### Solving for the biaxial strain in the (100) plane at which ZrTi2Pb3O9 (Pmm2) reaches a target density

The question is at which biaxial strain in the (100) plane the density of ZrTi2Pb3O9 (Pmm2) reaches 7.497 g/cm³. A tolerance of 0.020 g/cm³ is allowed. Calculations with PET-OMat-S+D3(BJ) in UPET 0.3.1 answer it. Only the following settings can be computed: -1.5, 0, +1.5 and +3 %.

First run: at 0 %, the value is 7.787 g/cm³. The value so far is too high. We know that stretching a crystal usually lowers its density. The next setting is therefore +1.5 %. It gives 7.639 g/cm³. A straight line through the last two runs reaches the target at about +2.9 %. The nearest available setting is +3 %. It gives 7.498 g/cm³. This is close enough. The search is complete after three runs.